Which of 15 single layers that contain phosphorus has an ionisation energy of 4.710 eV, within a tolerance of 0.060 eV? To answer this, the ionisation energy is computed for each candidate in turn with r2SCAN in VASP. The calculations rest on crystal structures obtained beforehand by relaxation with PBEsol.

The table below lists the band gap of every candidate, taken from earlier calculations.

| candidate | band gap (eV) |
|---|---|
| P2O3 | 4.4 |
| CdSnP2S6 | 2.1 |
| Bi2PICl2 | 1.5 |
| BP | 1.1 |
| MnFeP2Te6 | 0.2 |
| AlBP2 | 1.9 |
| CrPS4 | 1.3 |
| P2Se3 | 2.1 |
| SbP | 0.4 |
| Al3BP4 | 1.8 |
| MnPS3 | 0.4 |
| AlP | 2.8 |
| AlB3P4 | 1.7 |
| Sb2PICl2 | 1.2 |
| AsP | 0.8 |

In single layers that contain phosphorus, a larger band gap has usually been associated with a higher ionisation energy. This observation, limited to single layers that contain phosphorus, guides the order in which candidates are examined. The first candidate is CdSnP2S6, and its ionisation energy comes out at 5.735 eV. Because this value is above the target, the next calculation concerns MnFeP2Te6, whose band gap is smaller, at 0.2 eV. It returns 4.742 eV. Accordingly, this is the crystal sought, and no further candidates need to be examined.